### Pressure as a handle on the density of SiGeO4 (P6_3)

The goal is a density of 3.08 g/cm³, within 0.03 g/cm³, for SiGeO4 (P6_3). The setting to adjust is the pressure, and each run uses r2SCAN in VASP. For this exercise, the available settings are limited to 0, 3, 6, 9 and 12 GPa.

The search begins at 0 GPa, which gives 2.77 g/cm³. So far the result is too low, and it is known that pressure raises the density. The search therefore continues with 6 GPa and obtains 3.09 g/cm³. Since this is within the tolerance, no further runs are needed. In total the search took two runs. An interpolated setting for exactly 3.08 g/cm³ would be about 5.81 GPa.